We determine, through calculations with PBE in the unnamed plane-wave code, the share of Sn replaced by Si at which the volume per atom of Ge5Sn3 (Amm2) equals 23.19 Å³ within 0.30 Å³. Runs were possible at 0, 33.3, 50, 83.3 and 100 % and at no other settings, which limits the question to these points.

At 0 %, the initial run gives 28.59 Å³. With the first run at a limit of the range and its value too high, the search could move in one direction only. It turned next to 50 %, and the result was 25.37 Å³.

Following a linear estimate of about 84 % from the last two runs, we take the closest available setting, 83.3 %, which gives 23.38 Å³. The value is therefore acceptable, and the search concludes after three runs in total.